Goal: a formation energy of -1.77 eV/atom, with a tolerance of 0.10 eV/atom. Candidates: 16 crystals that contain nickel. Method: PBE+U in VASP 6.6.1, one crystal per run.

Already at hand is the mean atomic mass of every candidate:

| candidate | structure | mean atomic mass (u) |
|---|---|---|
| Rb3MnNi2F9 | P6_3/mmc | 40.0 |
| LaEuGa7Ni | P4mm | 83.8 |
| CrNiAgO4 | P2_1/m | 40.4 |
| CoNi2SbO6 | R3 | 39.4 |
| Ni3AgO4 | Fm-3m | 43.5 |
| Li5Mn2Ni5O12 | C2 | 26.3 |
| V3NiAg2O8 | R-3m | 39.7 |
| GdZn2Ni9 | R-3m | 68.0 |
| Eu2Ni3Ge2 | Pmma | 89.3 |
| Ni2AgAuO4 | P6_3/mmc | 60.8 |
| RbNiBO3 | P2_12_12_1 | 33.8 |
| Cs4Mn3NiF12 | R-3m | 49.2 |
| K2MgNiF6 | P4/mmm | 27.5 |
| TlNiO2F2 | P2_1/m | 55.5 |
| Cs3Mg2NiF9 | P6_3/mmc | 45.1 |
| RbZrNiF7 | Cmcm | 36.8 |

The choice rests on earlier results for crystals that contain nickel. There, the formation energy is mostly higher where the mean atomic mass is higher.

1. A first run on Eu2Ni3Ge2 returns a formation energy of -0.46 eV/atom.
2. The last result is above the target, so the search moves to a lower mean atomic mass. GdZn2Ni9, with 68.0 u, gives -0.16 eV/atom.
3. Against the tendency, GdZn2Ni9 landed further from the target. Clearly mean atomic mass alone does not decide. To bring the value down, the next candidate has a lower mean atomic mass: CrNiAgO4 (40.4 u). It returns -1.24 eV/atom.
4. A straight line through the last two results puts the target at a mean atomic mass of about 26.9 u. Closest among those left is Li5Mn2Ni5O12 (26.3 u), which gives -1.75 eV/atom.

With this result, the crystal sought is identified.